Finding a crystal with a given elastic constant C44 among crystals of space group P-6m2

Which of 13 crystals of space group P-6m2 has an elastic constant C44 of 38.37 GPa, within 1.00 GPa? To answer this, the elastic constant C44 of one candidate after another is calculated with MACE-MPA-0 in MACE. The volume per atom of each candidate is already known from earlier calculations and is listed in the table below.

| candidate | volume per atom (Å³) |
|---|---|
| In3Pd8Bi | 17.752 |
| RbPb2AsBr2 | 35.303 |
| KSr2AsCl2 | 32.221 |
| NdNiAuSi3 | 17.100 |
| Mn3Cr3Bi2 | 16.651 |
| InAgBi2 | 29.503 |
| Tl3BrCl2 | 36.495 |
| InAgPb2 | 29.474 |
| Ni3Ag3Sn2 | 16.127 |
| ScTi6Nb | 17.862 |
| Al2Ni7Ge2 | 12.482 |
| Ge3C | 18.306 |
| Nb4As2O | 16.422 |

Previous work on crystals of space group P-6m2 indicates that a larger volume per atom usually accompanies a lower elastic constant C44. This relation helps decide which candidate to try next. We begin with InAgBi2, for which the calculation gives 16.56 GPa. The result lies below the target, so the next choice is Nb4As2O, with a smaller volume per atom of 16.422 Å³. This gives 45.33 GPa. Joining the last two results with a straight line points to a volume per atom of about 19.587 Å³. Among those still untried, Ge3C (18.306 Å³) is nearest, and its result is 25.86 GPa. A straight line through the last two results puts the target at a volume per atom of about 17.095 Å³. Of the candidates left, NdNiAuSi3 (17.100 Å³) comes nearest, and it gave 18.81 GPa. The result for NdNiAuSi3 went in the opposite direction to what the rule of thumb suggests, so the volume per atom is not the whole story. We go on with the search. Since the last result is too low, Mn3Cr3Bi2 is chosen next for its smaller volume per atom of 16.651 Å³. The calculation gives 38.51 GPa. This crystal meets the requirement, and the search is complete after five runs.